Searching crystals that contain lead for a target formation energy

Here we go through 9 crystals that contain lead, calculating the formation energy of one at a time with PBEsol in Quantum ESPRESSO, until one reaches −2.2613 eV/atom within 0.0900 eV/atom. The volume per atom of each candidate is known from previous calculations and is given in the table.

```
candidate   structure  volume per atom (Å³)
BaTi2PbO6        Amm2                12.690
ZrAl2PbO6         R32                10.432
CdPbSe2            Cm                25.182
PbF2           rutile                20.291
LaAl2Pb2        P-3m1                27.603
CsRbPb2Br6     P4/mmm                40.284
Mg2CdPbF8      I4/mmm                12.529
TiSnPb2O6      P4/mmm                12.791
MgPbSe2          R-3m                24.305
```

For crystals that contain lead, earlier results suggest that the volume per atom and the formation energy tend to rise together. That helps in choosing which candidate to try.

The search begins with Mg2CdPbF8. Its calculated formation energy is −2.7584 eV/atom. This is too low, so we go to a crystal with a larger volume per atom: PbF2, whose volume per atom is 20.291 Å³. It gives −2.3063 eV/atom. This crystal meets the target of −2.2613 eV/atom, so the search stops after two runs.